In this exercise, the degree of spin polarisation near the Fermi level of 8 crystals of space group I4/mmm that contain oxygen is calculated one at a time with r2SCAN in VASP until one comes within 2.00 % of 88.39 %. Structures were not relaxed with the method used here but earlier, with PBE.

For every candidate, the mean atomic mass is already available:

```
candidate	mean atomic mass (u)
CrHg2O4	74
Pr2CuO4	58
Tb2BiO2	112
Sr2RhO4	49
CrCd2O4	49
Sr2VO4	41
Na2Ti2Sb2O	57
Sr2CrO4	42
```

Among crystals of space group I4/mmm that contain oxygen, earlier results show that a higher mean atomic mass mostly goes with a lower degree of spin polarisation near the Fermi level. We use this to choose the next candidate.

The first candidate is Na2Ti2Sb2O, with a degree of spin polarisation near the Fermi level of 34.25 %.

The result is too low, so the search moves to a lower mean atomic mass. For Sr2VO4, with 41 u, the value is 97.68 %.

From a linear estimate based on the last two results, the target lies near a mean atomic mass of 43 u. We take Sr2CrO4 (42 u) and get 100.00 %.

The result for Sr2CrO4 moved away from the target, against the rule of thumb, so mean atomic mass is not all that counts. The search goes on. With the value above the target, Sr2RhO4 is chosen for its higher mean atomic mass of 49 u. It yields 87.19 %.

That is within the tolerance, so this crystal is the answer, found after four runs.